Which biaxial strain in the (0001) plane gives RbFeCl3 (P6_3/mmc) a density of 3.094 g/cm³, to within 0.010 g/cm³? We find out by calculating with r2SCAN in the unnamed plane-wave code. The runs are limited to -2, -1, 0, +1 and +2 %, and nothing in between.

Running first at 0 %, we get 3.190 g/cm³. Right now we are too high. Here the physics helps: stretching a crystal usually lowers its density. That points us to +2 %, which gives 3.089 g/cm³. This one lands close enough to 3.094 g/cm³, inside the tolerance, and the search ends.